### Determination of the pressure at which Ge5Sn3 (Pm) attains a specified lattice parameter c

The lattice parameter c of Ge5Sn3 (Pm) is to be brought to 16.888 Å, within 0.007 Å, by adjusting the pressure. Each run is a GFN1-xTB calculation in tblite. Only the settings 0, 0.5, 1 and 2 GPa may be used for the runs.

At 0 GPa, the starting point, the result is 17.031 Å.
The value so far is too high. Since pressure usually shortens the lattice parameters, the next setting is 0.5 GPa, which gives 16.993 Å.
Drawing a straight line through the two latest results gives roughly 1.88 GPa. The run is made at 2 GPa, the nearest available, and returns 16.887 Å.
The result meets the target within the tolerance, and the search stops here, after three runs.